### A computational search of crystals of three elements for a specified density

This search targets a density of 8.791 g/cm³, within 0.300 g/cm³, among 11 crystals of three elements. Each candidate is calculated separately with PBE in Quantum ESPRESSO 7.5. The table lists each candidate with its known mean atomic mass.

```
candidate  structure  mean atomic mass (u)
ZrTi6N7         R-3m                  34.0
PtSn3S8         R-3m                  67.3
CrWN          P4/nmm                  83.3
TiAlW           Fmm2                  86.2
CaMn2Ge2      I4/mmm                  59.0
NaLi3H4         Pmmm                   6.0
Al4P3N         P-43m                  26.9
K2ReI6         Fm-3m                 114.0
La2ZnPt       P4/mmm                 134.6
GaSbN2           R3m                  54.9
NaLaBi        I4/mmm                 123.6
```

Prior data on crystals of three elements link a higher mean atomic mass with a higher density in most cases. This relation directs the search.

The first candidate is Al4P3N, with a density of 2.518 g/cm³.

To raise the result, the search moves to a higher mean atomic mass with K2ReI6 (114.0 u), which gives 4.466 g/cm³.

The result falls short of the target. We turn to La2ZnPt, whose mean atomic mass is higher at 134.6 u, and obtain 8.712 g/cm³.

No further candidates need to be examined, since this crystal meets the tolerance.